## A crystal with a chosen Young's modulus among crystals that contain magnesium

Which of 10 crystals that contain magnesium has a Young's modulus of 72.50 GPa, within 5.00 GPa? Each candidate is calculated in turn. The calculations use PBE in VASP.

Each candidate already has a calculated formation energy. The values are as follows.

```
candidate     structure  formation energy (eV/atom)
MgZnCdO3           Imm2                      -1.678
MgSc4ZnN4F4       F-43m                      -2.091
Mg2PbSe3          P-3m1                      -0.982
MgCdSe2             R3m                      -0.934
MgSn2Se2S         P-3m1                      -0.658
Mg2ZnHgTe4          R3m                      -0.577
Mg2ZnCdS4          P3m1                      -1.054
Mg2Zn2SiGeO8       Imm2                      -2.129
CaMgRh4O8         F-43m                      -1.337
MgPbO3              R3c                      -1.620
```

Among crystals that contain magnesium, a higher formation energy mostly goes with a lower Young's modulus. Earlier results show this. The choice of candidate follows from it. The search starts with MgZnCdO3. The result is 88.87 GPa. The result is too high. Next comes MgPbO3, with a higher formation energy of -1.620 eV/atom. Its value is 163.75 GPa. With MgPbO3, the result drifted away from the target. So the formation energy is only a rough guide. The search goes on. Since we are above the target, we move to a higher formation energy and try MgSn2Se2S, with a formation energy of -0.658 eV/atom. This gives 71.22 GPa. This is the crystal sought. The search is complete.